In this protocol the electron affinity of 11 films with (11-20) faces that contain nitrogen is calculated one crystal after the other with PBEsol in VASP 6.6.1 until one of them reaches 4.4 eV within 0.1 eV. Before these calculations, the crystal structures had been relaxed with PBE. The table below gives, for each candidate, the band gap obtained in earlier calculations.

| candidate | crystal structure | film | band gap (eV) |
|---|---|---|---|
| YAl2InN4(11-20) | P3m1 | 8.5 Å | 1.30 |
| B2PN(11-20) | R3m | 8.7 Å | 0.18 |
| In2PN(11-20) | P3m1 | 9.7 Å | 0.31 |
| YAl6In2N9(11-20) | – | 10 Å, Y at the surface | 1.44 |
| ZnGeN2(11-20) | R3m | 9.7 Å | 0.28 |
| Al2InN3(11-20) | – | 10 Å, In at the surface | 1.10 |
| InN(11-20) | wurtzite | 3.6 Å | 1.08 |
| BN(11-20) | wurtzite | 5.1 Å | 3.84 |
| YAlN2(11-20) | R3m | 3.4 Å | 1.34 |
| AlBPN(11-20) | P3m1 | 11.1 Å | 1.46 |
| ScInN2(11-20) | R-3m | 6.6 Å | 0.33 |

Among films with (11-20) faces that contain nitrogen, a larger band gap has in earlier results mostly gone together with a smaller electron affinity. The search uses this to decide which candidate to try. The search starts with Al2InN3(11-20), whose electron affinity is calculated to be 4.2 eV. This is too low, so the next candidate should have a smaller band gap. We choose InN(11-20), whose band gap is 1.08 eV, and obtain 4.5 eV. This crystal thus meets the target within the tolerance, which concludes the search after two runs.